Selecting crystals that contain nitrogen by formation energy

Calculations with PBEsol in VASP, done one candidate at a time, are used to find which of 15 crystals that contain nitrogen has a formation energy of −1.50 eV/atom within 0.08 eV/atom.

From earlier calculations, the mean nearest-neighbour distance of every candidate is already known:

\begin{tabular}{lr}
\hline
candidate & mean nearest-neighbour distance (Å) \\
\hline
Sc3AlN4 (P4/mmm) & 2.12 \\
ScN (P6\_3/mmc) & 2.13 \\
B6As3P2N (P3m1) & 1.91 \\
CN (Pnnm) & 1.43 \\
YScB4N6 (Cm) & 1.67 \\
GaInB2N4 (Amm2) & 1.72 \\
Y2ScAlN4 (Cmmm) & 2.22 \\
Al5InN6 (P4/mmm) & 2.00 \\
Hf5TiN6 (P2/m) & 2.21 \\
ScAlB2N4 (P-42m) & 1.73 \\
In4B4AsP3N4 (P3m1) & 1.82 \\
NaNbN2 (R-3m) & 2.20 \\
Ti2AlN (R-3m) & 2.26 \\
Hf5NbN6 (P2/m) & 2.22 \\
Al2Ga3BN6 (Cm) & 1.80 \\
\hline
\end{tabular}

For crystals that contain nitrogen, earlier results show that the formation energy is mostly lower where the mean nearest-neighbour distance is larger. This rule guides which candidate comes next.

The search opens with ScAlB2N4, whose formation energy comes out as −0.93 eV/atom. Since the result exceeds the target, B6As3P2N follows, its mean nearest-neighbour distance being larger at 1.91 Å. The result is −0.05 eV/atom. Against expectation, the result for B6As3P2N moves away from the target, so mean nearest-neighbour distance is not the only influence. With the result too high, Y2ScAlN4 is chosen for its larger mean nearest-neighbour distance of 2.22 Å. It returns −1.55 eV/atom. Here the crystal that was looked for is found, and no further candidates are needed.